The question is simple to state: what biaxial strain in its plane gives NbSe2 (single layer) a film height of 3.23 Å, to within 0.01 Å? Calculations with PET-MAD-S 1.6 in UPET 0.3.1 provide the answer. The settings at which I am able to carry out runs are -2.4, -1.2, 0, +1.2 and +2.4 %.

At 0 % the calculation gives 3.30 Å.

Since the result lies above the target and one run says nothing about the direction, I add a run at +2.4 %, which gives 3.24 Å. That is close enough to the target of 3.23 Å, and I stop after two runs.